Finding the biaxial strain in the (0001) plane that gives Zn3Be2Se2S3 (R3m) a target density

At which biaxial strain in the (0001) plane does the density of Zn3Be2Se2S3 (R3m) come to 4.28 g/cm³, within 0.01 g/cm³? This is determined here with PBEsol calculations carried out in VASP 6.6.1. Only the settings -2.25, -1.5, -0.75 and 0 % are available for the runs.

As a starting point, a run at 0 % yields 4.23 g/cm³. Stretching a crystal usually lowers its density, as is known from physics. With the current value too low, this fixes the side on which the next setting lies, and -0.75 % was therefore run. Its result was 4.28 g/cm³. With this result the target of 4.28 g/cm³ is met within the tolerance, and the search ends.